The distance to the site's neighbours of Hf5C2N3 (C2/m) should come to 2.2404 Å (tolerance 0.0010 Å). The share of Hf replaced by W is varied, and each setting is calculated with PBEsol in Quantum ESPRESSO 7.5. We can set up runs at 0, 6.67, 10 and 20 % and at no other setting.

At 10 % the result is 2.2618 Å. The value is above the target. To learn the direction, 6.67 % is tried next and gives 2.2665 Å. The last two runs, joined by a straight line, put the target near 25.2 %. Next is 20 %, the nearest available, with 2.2398 Å. Target reached, and the search ends after three runs.

Each run from the steps above appears here in sequence.

| share replaced (%) | mean distance to neighbours (Å) |
|---|---|
| 10 | 2.2618 |
| 6.67 | 2.2665 |
| 20 | 2.2398 |